At which strain along [010] under uniaxial stress does the transverse strain of NaLaTi2O6 (P4/mmm) come to 0.349 %, within 0.060 %? I answered this with PBEsol calculations in GPAW 26.7.0. The settings are limited to -2.4, -1.2, +1.2 and +2.4 %, so any run has to use one of them.

I started at -2.4 %, which gave 0.682 %. At this point the result was too high. It is known that a crystal that is stretched in one direction usually shrinks across it, and that told me which side to search on. The next setting was +1.2 %, with a result of -0.312 %.

The last two runs put the target at about -1.2 % on a straight line. At -1.2 %, the nearest available setting, I got 0.334 %. Since this lies within the tolerance, no further runs were needed. The search took three runs in total.

All runs mentioned so far are listed below in the order in which they were run.

| strain (%) | transverse strain (%) |
|---|---|
| -2.4 | 0.682 |
| 1.2 | -0.312 |
| -1.2 | 0.334 |